Using PBEsol in Quantum ESPRESSO 7.5, the maximum zone-centre phonon frequency without LO shift is calculated for one candidate after another, in order to find which of 9 crystals of three elements reaches 1796.7 cm⁻¹ within 20.0 cm⁻¹.

The table below lists the mean nearest-neighbour distance of each candidate, as obtained in earlier calculations.

| candidate | structure | mean nearest-neighbour distance (Å) |
|---|---|---|
| KHF2 | I4/mcm | 1.5437 |
| Cs2PdI6 | Fm-3m | 2.9699 |
| TaNbC | P3m1 | 2.1772 |
| Mg2ZnO3 | Immm | 2.1039 |
| ScGaNi2 | Heusler | 2.5788 |
| GaAl3N4 | P-4m2 | 1.9011 |
| TaVN | P3m1 | 2.0499 |
| SrCa3F8 | Pm-3m | 2.3728 |
| LiWO3 | cubic perovskite | 2.0931 |

The choice is guided by earlier results for crystals of three elements: where the mean nearest-neighbour distance is larger, the maximum zone-centre phonon frequency without LO shift mostly takes a smaller value.

The first crystal calculated is ScGaNi2, with a result of 277.8 cm⁻¹.

As the value falls short of the target, the next candidate should have a smaller mean nearest-neighbour distance. This is KHF2, at 1.5437 Å, which gives 1786.2 cm⁻¹.

The result matches the target of 1796.7 cm⁻¹ within the tolerance, so this crystal is the one looked for, found after two runs.